**Search among silicon-doped crystals that contain carbon for a target substitution energy**

The aim was to find which of 11 silicon-doped crystals that contain carbon had a substitution energy of 2.5 eV, within 0.2 eV. The substitution energy was calculated for one candidate at a time with r2SCAN in the unnamed plane-wave code. Values of the change in volume per atom were available from earlier calculations for all candidates. They are collected in the table below.

\begin{tabular}{lrrr}
\hline
candidate & crystal structure & defect & change in volume (\%) \\
\hline
Ge3C5 & P-43m & Si-doped, cell of 64 atoms & -0.431 \\
TaWC & P3m1 & Si-doped, cell of 27 atoms & 3.123 \\
Nb5C2N3 & P-6m2 & Si-doped, cell of 40 atoms & 2.533 \\
TaCr3CN3 & P3m1 & Si-doped, cell of 32 atoms & 3.412 \\
CaC2 & C2/m & Si-doped, cell of 72 atoms & 1.124 \\
Y2CN2O2 & P6\_3/mmc & Si-doped, cell of 42 atoms & 1.792 \\
TiC & rock salt & Si-doped, cell of 54 atoms & 2.037 \\
Ti5Al2C3 & R-3m & Si-doped, cell of 40 atoms & -0.825 \\
CrMoCN & P-6m2 & Si-doped, cell of 32 atoms & 3.256 \\
HfTa2C3 & Immm & Si-doped, −1.5\% biaxial strain in the (001) plane, cell of 30 atoms & 1.804 \\
Al2TeC & R3m & Si-doped, cell of 64 atoms & -0.557 \\
\hline
\end{tabular}

Among silicon-doped crystals that contain carbon, a larger change in volume per atom mostly went with a higher substitution energy in earlier results, and the search made use of this.

1. The first candidate was Si-doped HfTa2C3, with a substitution energy of 4.8 eV.
2. The value exceeded the target, so the search moved to a smaller change in volume per atom, taking Si-doped Ge3C5 (−0.431 %). It gave −1.4 eV.
3. From the last two results, a straight line pointed to a change in volume per atom of about 0.975 %. The remaining crystal closest to this was Si-doped CaC2, with 1.124 %. Its result was 2.5 eV.

With this, the crystal matching 2.5 eV had been found, after three runs.